Selecting among crystals of space group R3m by volume per atom

A volume per atom of 29.765 Å³, to within 0.700 Å³, is sought among 9 crystals of space group R3m. Each candidate in turn is calculated with PBE in SIESTA.

For every candidate, the mean atomic mass is known in advance:

```
candidate   mean atomic mass (u)
Si2Sn3                     82.46
Mg2Ag2CO                   48.73
Hg2TeS                    140.21
AlCuAg                     66.13
Mg2Zn3O5                   32.47
Mg4ZnTe3S2                 60.95
Zn2TeS                     72.60
InAlSb2                    96.33
Cd2TeS                     96.12
```

Earlier results for crystals of space group R3m show that those with a higher mean atomic mass mostly have a larger volume per atom. This trend, which holds for crystals of space group R3m, guides the choice of candidates. The search starts with Hg2TeS, which gives 31.746 Å³. This is too high, so the next candidate has a lower mean atomic mass: InAlSb2, with 96.33 u. It gives 33.398 Å³. This goes against the rule of thumb: InAlSb2 lies further from the target, showing that mean atomic mass is not the whole story. The search goes on. Since the result exceeds the target, Si2Sn3 is chosen next for its lower mean atomic mass of 82.46 u. Its value is 30.004 Å³. The search therefore ends here, after three runs, with this crystal as the answer.